**Looking for the share of In replaced by Sc that gives In2O3 (C2/m) the wanted lattice parameter c**

This search looks for the share of In replaced by Sc that brings the lattice parameter c of In2O3 (C2/m) to 8.3199 Å (tolerance 0.0200 Å). Calculations use PBEsol in the unnamed plane-wave code. The available settings are limited to 0, 33.3, 66.7, 83.3 and 100 %, and the answer must be sought among these.

We started at 66.7 % and got 8.0557 Å. That falls short, but one run isn't enough to pick a direction. At 83.3 % we get 8.0146 Å. That went the wrong direction. Next is 33.3 % on the other side, which gives 8.1838 Å. Right direction, not far enough yet. Next is 0 %: 8.3174 Å. This falls within the tolerance of the target, and the search ends after four runs.